## Matching a target minimum direct gap within crystals that contain magnesium

Which of 13 crystals that contain magnesium reaches a minimum direct gap of 1.5 eV, within 0.1 eV? WC calculations in FLEUR MaX-R8.1 test one candidate at a time. Structures come from an earlier relaxation with PBEsol.

The mean atomic mass of each candidate is already known:

| candidate | mean atomic mass (u) |
|---|---|
| Mg2NF (I4_1/amd) | 20 |
| Mg3ZnO4 (Pm-3m) | 25 |
| Mg3ZnO4 (Cmmm) | 25 |
| MgZnO2 (Pmn2_1) | 30 |
| MgZnFeH6 (F-43m) | 17 |
| MgZnO2 (P-4m2) | 30 |
| MgCdTe2 (I-42d) | 98 |
| MgH2 (Imma) | 9 |
| MgTiO3 (R3m) | 24 |
| Mg4Zn3O7 (R3m) | 29 |
| MgZnTe2 (P-4m2) | 86 |
| Mg3As2 (Pn-3m) | 45 |
| CaMgSO (R3m) | 28 |

Since a higher mean atomic mass has mostly meant a smaller minimum direct gap for crystals that contain magnesium in earlier results, the next candidate is picked by its mean atomic mass. MgTiO3 comes first. Its minimum direct gap is 3.2 eV. This is too high. The next candidate should have a higher mean atomic mass. MgZnTe2, at 86 u, gives 1.5 eV. MgZnTe2 meets the target with 1.5 eV, after two runs.